We looked for a crystal with an effective electron mass of 0.218 mₑ, give or take 0.010 mₑ, among 10 crystals that contain beryllium. Candidates were calculated one by one with PBEsol in GPAW 26.7.0.

Earlier calculations have already provided the minimum direct gap for all candidates. They are:

```
candidate   structure  minimum direct gap (eV)
Zn2BeHg3S6         Cm                      0.5
BaBeSe2          P3m1                      1.5
BeCd2Se3        I-4m2                      1.0
Zn2BeCd3S6       P3m1                      1.4
BaBeS2           P3m1                      2.0
BaBeTe2          P3m1                      1.1
Zn3Be3Se5S       P3m1                      2.0
BeMoO4          F-43m                      4.0
ZnBeTe2          P3m1                      1.9
Be3HgSe2S2       Pmm2                      1.5
```

Earlier results for crystals that contain beryllium show that those with a larger minimum direct gap mostly have a larger effective electron mass. This helps decide which candidate to try next.

1. We start with ZnBeTe2, which gives 0.394 mₑ.
2. That is too high, so next comes a crystal with a smaller minimum direct gap: BaBeSe2, at 1.5 eV. It gives 0.224 mₑ.

So this is the crystal we were looking for.